**Tuning the electron affinity of SiO2 (rutile) by thickness of a film with (100) faces**

Target: an electron affinity of 4.179 eV for SiO2 (rutile), within 0.010 eV. Calculations with PBEsol in Quantum ESPRESSO search over thickness of a film with (100) faces. The search is limited to runs at 4.2, 6.3, 8.4 and 10.5 Å.

A first calculation at 6.3 Å yields 4.053 eV. The value falls short of the target, and the right direction is not yet clear. At 8.4 Å, the result is 3.951 eV.

The change moved the result away from the target. At 4.2 Å, on the opposite side, it is 4.174 eV. That meets the target of 4.179 eV within tolerance. The search stops here, after three runs.